This page tracks a search through 14 crystals that contain zinc for a minimum direct gap of 1.642 eV within 0.200 eV, with each candidate calculated separately in Quantum ESPRESSO at the PBE+U level. Structure relaxation was done separately with PBE before the calculations shown here.

We already have the mean atomic mass for all candidates, and it is listed here.

| candidate | mean atomic mass (u) |
|---|---|
| Zn2TeSe (R3m) | 84.3 |
| Mg2ZnGeO4 (R3m) | 31.3 |
| Zn4TeSeS2 (R3m) | 66.5 |
| Mg2ZnCdO4 (R3m) | 36.3 |
| MgZn3HgS5 (R3m) | 58.1 |
| MgZnGa4O8 (F-43m) | 35.5 |
| BaZnF4 (Cmc2_1) | 46.5 |
| MgSc4ZnO8 (F-43m) | 28.4 |
| K2ZrZnO4 (F-43m) | 37.3 |
| Zn3HgS4 (Cm) | 65.6 |
| MgZn3HgTe5 (R3m) | 105.9 |
| MgZnIn4O8 (F-43m) | 48.4 |
| MgZnAl4O8 (F-43m) | 23.3 |
| MgZnW2O8 (P2) | 48.8 |

Earlier results for crystals that contain zinc show that those with a higher mean atomic mass mostly have a smaller minimum direct gap, and this guides which candidate to try next.

A first calculation for BaZnF4 gives a minimum direct gap of 5.181 eV. That is too high, so a crystal with a higher mean atomic mass is next: MgZn3HgTe5, whose mean atomic mass is 105.9 u. It gives 0.390 eV. From a straight line through the previous two points, the target should correspond to a mean atomic mass near 90.4 u. Zn2TeSe, with 84.3 u, is the closest candidate left and comes out at 0.528 eV. Below target. The next choice is Zn4TeSeS2, with a lower mean atomic mass of 66.5 u. Its result is 0.277 eV. The value for Zn4TeSeS2 moved against the expected direction, so the mean atomic mass is not all that counts here. We proceed with the remaining candidates. Because the result is too low, we choose MgZnIn4O8 next, whose mean atomic mass of 48.4 u is lower. Its value is 1.515 eV. This is the crystal we were looking for, so the search ends here, after five runs.